# Screening crystals of space group Amm2 for a target minimum direct gap

I was looking for one among 11 crystals of space group Amm2 with a minimum direct gap of 2.291 eV, to within 0.090 eV. Each candidate was calculated in turn in SIESTA using LDA. Before these runs, the structures had already been relaxed with PBEsol. The table below gives the known mean atomic mass of each candidate.

```json
[
  {"candidate": "SiSn", "mean atomic mass (u)": 73.40},
  {"candidate": "Ba2TaBiO6", "mean atomic mass (u)": 76.06},
  {"candidate": "Hf3SnO8", "mean atomic mass (u)": 65.18},
  {"candidate": "Sr2HfTiO6", "mean atomic mass (u)": 49.76},
  {"candidate": "K2TaNbO6", "mean atomic mass (u)": 44.80},
  {"candidate": "ZrGePb2O6", "mean atomic mass (u)": 67.42},
  {"candidate": "BaSrZn2S2O2", "mean atomic mass (u)": 56.48},
  {"candidate": "Sr2ZrTiO6", "mean atomic mass (u)": 41.03},
  {"candidate": "K2TaVO6", "mean atomic mass (u)": 40.61},
  {"candidate": "TaPb2PO6", "mean atomic mass (u)": 72.23},
  {"candidate": "BaSrZr2O6", "mean atomic mass (u)": 50.34}
]
```

Earlier results for crystals of space group Amm2 showed that those with a higher mean atomic mass mostly had a smaller minimum direct gap, so I used that to guide the choice. The first candidate was Hf3SnO8, and its minimum direct gap came out as 2.912 eV. That was too high, so I took a crystal with a higher mean atomic mass next: SiSn, with a mean atomic mass of 73.40 u. It gave 0.274 eV. A straight line through the last two results put the target at a mean atomic mass of about 67.12 u. Of the crystals left, ZrGePb2O6 came nearest (67.42 u), and it gave 2.295 eV. With this crystal inside the tolerance, the search was complete after three runs.